**The density of In2Ge2Te4S (Cm) as a function of the pressure**

Using VASP 6.6.1 with r2SCAN, runs at several settings were made to find the pressure at which the density of In2Ge2Te4S (Cm) is 6.46 g/cm³, within 0.06 g/cm³. Only the settings 0, 2, 4 and 8 GPa were available for the runs.

The first run, at 0 GPa, gives 5.65 g/cm³. Physics gives a clear hint here: pressure raises the density. With the value too low, the next setting to try was 2 GPa, and it produced 6.14 g/cm³. Drawing a straight line through the last two results, the target would be reached at about 3.3 GPa. The closest setting available is 4 GPa, and it gives 6.49 g/cm³. That is within the tolerance, so this run concluded the search.